The question is at which pressure the band gap of Al2HgTe4 (I-4) reaches 1.789 eV, within 0.020 eV. I answered it with HSE06 calculations in PySCF 2.15.1. The crystal structures had been relaxed beforehand with PBEsol, a different method from the one used here. At the moment the only settings I can compute are 0, 1, 2 and 4 GPa.

I started at 0 GPa. That gives 2.039 eV. My first run sat at the very end of the available settings. Its value came out too high. So the search can only move in one direction. I ran 2 GPa next. The result is 1.782 eV. That is close enough to the target of 1.789 eV, and I stopped there. For exactly 1.789 eV, interpolation between the runs gives about 1.95 GPa.